The aim is a crystal with a density of 7.62 g/cm³, within 0.20 g/cm³, chosen from 11 crystals that contain silicon. Candidates are calculated one by one with rMS-RPBEl in VASP.

The table below lists the mean atomic mass of each candidate, which is already known.

```
candidate  structure  mean atomic mass (u)
LiCo2Si      Heusler                  38.2
IrSi       CsCl type                 110.2
MgSiSe3          R-3                  57.9
PdSi            Pnma                  67.3
NbSi2         I4/mmm                  49.7
MoSi2         I4/mmm                  50.7
TiSi            Pnma                  38.0
RuSi2         P4/mmm                  52.4
Ca2SiO4       I4/mmm                  24.6
FeRuSi4         Pmma                  44.9
PdPtSi2       Pmn2_1                  89.4
```

Earlier results tell me that, for crystals that contain silicon, the density mostly follows the mean atomic mass. This guides which candidate I try next. My first choice is TiSi, with a result of 4.23 g/cm³. The result is too low. The next candidate should have a higher mean atomic mass, so I take PdSi, with 67.3 u, and obtain 7.61 g/cm³. This is near enough to 7.62 g/cm³, and I take this crystal as the one sought.